Among 14 crystals of three elements, I searched for the one whose effective hole mass is 1.245 mₑ, with a tolerance of 0.040 mₑ. I calculated the effective hole mass for each candidate in turn using PBE in FLEUR. The following table shows the minimum direct gap of the candidates, as known from earlier calculations.

\begin{tabular}{lr}
\hline
candidate & minimum direct gap (eV) \\
\hline
YAlN2 (R-3m) & 2.1 \\
Ag2HBr (P4/nmm) & 1.3 \\
Sc4InN5 (C2/m) & 1.4 \\
YScO3 (P3m1) & 3.9 \\
AlAgTe2 (I-42d) & 1.0 \\
ScTlS2 (P6\_3/mmc) & 1.7 \\
Sr2SeO (R-3m) & 2.2 \\
HfGeO4 (I-4m2) & 3.2 \\
Mg4HfN4 (P-43m) & 2.7 \\
Zn2CdTe3 (P3m1) & 0.7 \\
Al4As3P (P-43m) & 1.4 \\
CdZnS2 (P3m1) & 1.3 \\
LiZnP (half-Heusler) & 1.5 \\
Pb2TeS (Pm) & 0.6 \\
\hline
\end{tabular}

Since earlier results for crystals of three elements show that a larger minimum direct gap mostly means a larger effective hole mass, I used the minimum direct gap to decide where to look next.

For HfGeO4, the first candidate, I got an effective hole mass of 4.068 mₑ.

This was too high, so I chose a crystal with a smaller minimum direct gap next: Pb2TeS, whose minimum direct gap is 0.6 eV. It gave 0.173 mₑ.

This was too low, so I chose a crystal with a larger minimum direct gap next: LiZnP, whose minimum direct gap is 1.5 eV. It gave 0.221 mₑ.

Since the result was below the target, I moved to a larger minimum direct gap and tried Mg4HfN4 (2.7 eV), which gave 1.240 mₑ.

This crystal is the one I was looking for, so the search ended there.